### Tuning the uniaxial stress of Ba2ZrPbO6 (Fm-3m) by strain along [111] under uniaxial stress

For Ba2ZrPbO6 (Fm-3m), the strain along [111] under uniaxial stress is adjusted until the uniaxial stress comes to -1.6 GPa, within 0.2 GPa. The uniaxial stress is calculated with r2SCAN in the unnamed code. Runs are available only at -1, -0.5, +0.5 and +1 %.

The first setting is -1 %. It gives -2.0 GPa. The last result was too low. The next setting was chosen on the side indicated by a known effect. That effect is that more stretching needs more tensile stress. With -0.5 %, the value is -1.0 GPa. No available setting reaches -1.6 GPa within the tolerance. The bracketing neighbours are -1 % and -0.5 %. The closest result is -2.0 GPa, from -1 %. A straight line through both results crosses the target at roughly -0.80 %.